A search over molybdenum-doped crystals that contain iron for a chosen change in volume per atom

The task is to find, among 8 molybdenum-doped crystals that contain iron, a crystal whose change in volume per atom is 0.59 % to within 0.09 %. Each candidate is calculated in turn with MACE-MPA-0, using MACE 0.3.16.

From earlier calculations we know the distance to the site's neighbours of each candidate, and these values are collected in the table that follows.

| candidate | crystal structure | defect | mean distance to neighbours (Å) |
|---|---|---|---|
| NbAlFe2 | Heusler | Mo-doped, cell of 32 atoms | 2.54 |
| LiFeP | P4/nmm | Mo-doped, cell of 24 atoms | 2.35 |
| Fe2CoNiB4 | Pm | Mo-doped, cell of 32 atoms | 2.24 |
| VFeRu2 | Heusler | Mo-doped, cell of 32 atoms | 2.64 |
| FeNi3 | I4/mmm | Mo-doped, cell of 32 atoms | 2.54 |
| FeB4 | Pnnm | Mo-doped, cell of 40 atoms | 2.22 |
| BaFeCoAs2 | I-4m2 | Mo-doped, cell of 25 atoms | 2.45 |
| Fe | bcc | Mo-doped, cell of 32 atoms | 2.51 |

Among molybdenum-doped crystals that contain iron, earlier results show that the change in volume per atom is mostly smaller when the distance to the site's neighbours is larger, which gives us a sensible order in which to test the candidates. The calculation for Mo-doped FeB4, our first candidate, yields 2.99 %. The result lies above the target. Following the rule of thumb, we pick a crystal whose distance to the site's neighbours is larger, namely Mo-doped Fe (2.51 Å), and obtain 0.65 %. The search among the crystals is complete, since this one meets the target of 0.59 %.